Target: a volume per atom of 12.240 Å³ for TiO2 (C2/m), within 0.009 Å³. Variable: strain along [010] under uniaxial stress. Method: PBE in Quantum ESPRESSO 7.5. The settings at which a run can be performed are 0, +1.2, +2.4 and +3.6 %, and no intermediate values are available.

Starting point: 0 %, with a result of 12.180 Å³.

+1.2 % is chosen next because the value so far is too low and stretching a crystal usually gives it more volume. It gives 12.236 Å³.

With this result inside the tolerance of the target, the search is complete.